I ran PBE in VASP to find the pressure at which NiPtRu2 (P2/m) reaches a Fermi velocity of 3.14 ×10⁵ m/s. The tolerance was 0.01 ×10⁵ m/s. At the moment the only settings I can compute are 0, 3, 6 and 12 GPa.

The first run, at 3 GPa, gives 3.04 ×10⁵ m/s. This is too low. I needed a second point to see the direction. At 12 GPa I get 3.14 ×10⁵ m/s. That is within the tolerance, so the search stops here.